### Search among crystals of space group I4/mmm for a given density

Target: a density of 10.38 g/cm³, within 0.70 g/cm³, among 13 crystals of space group I4/mmm. Candidates are run one by one with PBE in VASP. Already available for all candidates is the mean atomic mass:

```
candidate  mean atomic mass (u)
Ga3Cl                        61
RbAg3                       102
Sr3Nb                        89
Rb2Si2B                      48
Pd2Ir                       135
Si2O                         24
In3P                         94
Hg3Te                       182
AuRe2                       190
BaHf3H2                     112
Au7Pt9                      196
Be4S                         14
K2Ge                         50
```

Earlier results show a pattern for crystals of space group I4/mmm. Those with a higher mean atomic mass mostly also have a higher density, which guides the next pick.

Calculated first, K2Ge has a density of 2.12 g/cm³. Too low, so next is Pd2Ir, with its higher mean atomic mass (135 u). It comes out at 14.81 g/cm³. On a straight line through the last two points, the target lies near a mean atomic mass of 105 u. RbAg3 (102 u) is nearest and yields 6.76 g/cm³. The last two results, on a straight line, call for a mean atomic mass near 117 u. BaHf3H2 comes closest with 112 u and gives 10.32 g/cm³. This crystal is the one looked for, found after four runs.